The minimum direct gap of In2SiGeO7 (Cm) should come to 4.310 eV (tolerance 0.009 eV). The biaxial strain in the (100) plane is varied, and each setting is calculated with HSE06@PBE in GPAW 26.7.0. All calculations start from structures relaxed with PBEsol. Runs can be done only at -1.6, -0.8, 0, +0.8 and +1.6 %.

The first setting tried is 0 %, which gives 4.273 eV. Since the value is too low and the trend is unknown, a test run follows at -0.8 %: 4.316 eV.

This meets the target of 4.310 eV. Search ends. Interpolation between the runs puts exactly 4.310 eV at about -0.688 %.